**Lattice parameter a among crystals of the CsCl type**

For 9 crystals of the CsCl type, the lattice parameter a is calculated successively with revPBE+D4 in VASP until one is found with a value of 2.9553 Å, within 0.0400 Å. For all candidates, the mean atomic mass is available beforehand and appears in the table that follows.

```
candidate  mean atomic mass (u)
PbTe                        167
SiO                          22
AlNi                         43
AlRu                         64
PbSe                        143
AlFe                         41
SnTe                        123
PbS                         120
WS                          108
```

In crystals of the CsCl type, a higher mean atomic mass has usually been associated with a larger lattice parameter a. This observation, limited to crystals of the CsCl type, guides the order in which candidates are examined.

For SiO, the first candidate, the lattice parameter a is found to be 2.7811 Å. Since the value falls short of the target, the search turns to a crystal with a higher mean atomic mass, namely AlNi (43 u). The result is 2.8515 Å. A straight line through the last two results places the target at a mean atomic mass of about 74 u. Among the remaining candidates, AlRu comes nearest, with 64 u, and gives 2.9716 Å. This crystal is therefore the one sought, and the search concludes.